Target: volume per atom of Fe3CoB4 (Pm) equal to 7.915 Å³ within 0.006 Å³, varying strain along [010] under uniaxial stress. Method PBE, code VASP. There are no runs outside -3, -1.5, 0, +1.5 and +3 %, so intermediate settings cannot be checked.

A first run at +1.5 % yields 7.945 Å³. The value so far is too high. Since stretching a crystal usually gives it more volume, the next setting to try is −1.5 %, which gives 7.882 Å³. From a linear estimate the target lies at about +0.1 %, so next is 0 %, the closest available. It gives 7.915 Å³. That is close enough to 7.915 Å³ to be within the tolerance, so no further runs are needed.